Among 9 single layers, we seek one whose in-plane Young's modulus is 85.0 N/m, to within 3.0 N/m. Each candidate is calculated in turn with PBE, using GPAW 26.7.0. We begin from the values of mean nearest-neighbour distance found in earlier calculations, which are given for each candidate in the table.

```
candidate  mean nearest-neighbour distance (Å)
WSe2                                      2.55
GaInSeS                                   2.53
SnBiSbS4                                  2.79
HfS2                                      2.56
SnIBr                                     3.10
Si7C                                      2.03
TiO2                                      1.98
VS2                                       2.37
InTe                                      2.84
```

The choice is guided by a tendency seen in earlier results for single layers: a larger mean nearest-neighbour distance mostly goes with a lower in-plane Young's modulus.

We begin with SnIBr, for which the calculation gives 15.0 N/m. Too low a value calls for a smaller mean nearest-neighbour distance. The next candidate is GaInSeS, at 2.53 Å, and it yields 56.8 N/m. A linear estimate from the last two results places the target near a mean nearest-neighbour distance of 2.15 Å. The closest remaining candidate is Si7C, with 2.03 Å. It yields 84.0 N/m. The value is within the tolerance of the target, and this crystal is the one sought.